Finding the share of Si replaced by W at which SiC (zinc blende) reaches a wanted volume per atom

We look for the share of Si replaced by W at which SiC (zinc blende) has a volume per atom of 13.1 Å³ (to within 0.1 Å³), using revPBE in Quantum ESPRESSO. Runs can be performed at 0, 25, 50, 75 and 100 %, but not at any intermediate setting.

At 25 %, the first result is 11.5 Å³. That is below the target. A second run, at 0 %, gives 10.5 Å³ and shows the direction. Drawing a straight line through the latest two points puts the target near 65 %. At 75 %, the closest setting, the result is 12.5 Å³. Fitting a straight line to the last two runs gives about 97 %. Running at 100 %, the nearest setting, yields 13.1 Å³. This meets the target: at 100 %, the result is 13.1 Å³, after four runs.

The runs are gathered in the table that follows, in the order they were performed.

| share replaced (%) | volume per atom (Å³) |
|---|---|
| 25 | 11.5 |
| 0 | 10.5 |
| 75 | 12.5 |
| 100 | 13.1 |